This search looks for the pressure that gives In2Se2S (P3m1) a density of 6.407 g/cm³, with a tolerance of 0.040 g/cm³. All runs use MACE-MPA-0+D3(BJ) in MACE. Runs are available only at 0, 1.5, 3 and 6 GPa.

At 3 GPa, the first result is 6.133 g/cm³. It is known that pressure raises the density. The value so far being too low, 6 GPa was chosen next and gave 6.396 g/cm³. The target of 6.407 g/cm³ is met within the tolerance, and the search is complete.